### Memo: minimum direct gap requirement and candidate selection among crystals of two elements

Question: which of 14 crystals of two elements has a minimum direct gap of 1.052 eV, within 0.200 eV? The minimum direct gap is calculated for one candidate at a time with r2SCAN+SOC in the unnamed plane-wave code. Already available for all candidates is the mean atomic mass, shown below.

| candidate | structure | mean atomic mass (u) |
|---|---|---|
| FeTe2 | Pnnm | 104 |
| ZrO2 | Pbca | 41 |
| B4C | R-3m | 11 |
| GeO2 | P4_12_12 | 35 |
| FeS2 | Pnnm | 40 |
| FeSe2 | Pnnm | 71 |
| AsF3 | Fm-3m | 33 |
| CdSe | wurtzite | 96 |
| SiO2 | Pbca | 20 |
| SbO2 | C2/c | 51 |
| SnO2 | rutile | 50 |
| Si11Ge | P3m1 | 32 |
| SiO2 | P4_12_12 | 20 |
| GaN | rock salt | 42 |

Earlier results for crystals of two elements show that those with a higher mean atomic mass mostly have a smaller minimum direct gap. This guides the choice of candidates.

First up is B4C, at 1.829 eV. The value is above target. A higher mean atomic mass should help, so SiO2 (Pbca) (mean atomic mass 20 u) was run next and gives 6.874 eV. Contrary to the trend, SiO2 (Pbca) moves the result away from the target. The search proceeds with mean atomic mass as a rough guide only. With the result too high, the search moves to CdSe, whose mean atomic mass is 96 u, a higher value. It yields 0.992 eV. The crystal meets the requirement, so no further candidates are checked. Total: three runs.